The aim was to find which of 13 crystals of space group Fm-3m that contain fluorine has a shear modulus of 17.15 GPa, within 0.90 GPa. Candidates were calculated one after another using PBE in VASP.

The following table reports, for each candidate, the volume per atom obtained in earlier calculations.

```
candidate	volume per atom (Å³)
RbKZn2F6	14.43
ZrNiF6	16.44
K2NaCrF6	14.83
TiNiF6	14.72
K2NaYF6	17.53
Cs2GaTlF6	20.34
ZrNbF6	18.25
Cs2KGaF6	19.19
Cs2RbGaF6	20.32
Rb2SiF6	17.73
HfNiF6	16.20
Cs2NaBiF6	20.37
K2MgZnF6	13.67
```

Among crystals of space group Fm-3m that contain fluorine, a larger volume per atom mostly goes with a lower shear modulus, according to earlier results. We use this to guide the search.

The first candidate was Cs2NaBiF6, with a shear modulus of 15.61 GPa.

The value was too low. The next candidate, Cs2RbGaF6, has a smaller volume per atom of 20.32 Å³, and it gave 13.88 GPa.

The result for Cs2RbGaF6 moved away from the target, against the rule of thumb. So the volume per atom is not all that counts. Since the value was below the target, we chose a crystal with a smaller volume per atom. The choice was Cs2KGaF6, at 19.19 Å³, which gave 16.63 GPa.

It is therefore the crystal that was looked for. The search required three runs.